I am searching for the biaxial strain in the (0001) plane that brings the strain normal to the plane of Ag (hcp) to 0.92 %, within 0.10 %. Each run is a PBE calculation in the unnamed plane-wave code. My runs have to be done at one of -1.5, -0.75, +0.75 and +1.5 %.

Starting at +0.75 %, I get −0.61 %. The current value is too low, and a crystal that is stretched in a plane usually gets thinner across it. That points me to −0.75 %, which came out at 0.64 %.

Right direction, not far enough. Next is −1.5 %, further on, which gives 1.26 %. I found no setting that works. Between the adjacent settings −1.5 % and −0.75 % the result passes through 0.92 %, but neither run is within tolerance. The nearer one is −0.75 % at 0.64 %. Drawing a straight line between the two results, I would expect the target at roughly −1.09 %.